### Finding the share of Hf replaced by Zr that gives HfWN2 (P-6) a chosen formation energy

This section follows a search for the share of Hf replaced by Zr at which the formation energy of HfWN2 (P-6) equals -1.137 eV/atom within 0.003 eV/atom, using PBE in CP2K. The calculations can only be run at the following settings: 0, 33.3, 66.7 and 100 %.

A first calculation at 66.7 % yields -1.117 eV/atom. We are above the target, and with only one run the way forward is not clear. At 0 % the value is -1.161 eV/atom. A straight line through the last two runs reaches the target at about 36 %. The nearest setting available is 33.3 %, which gives -1.138 eV/atom. This is within the tolerance of the target, so the search ends here.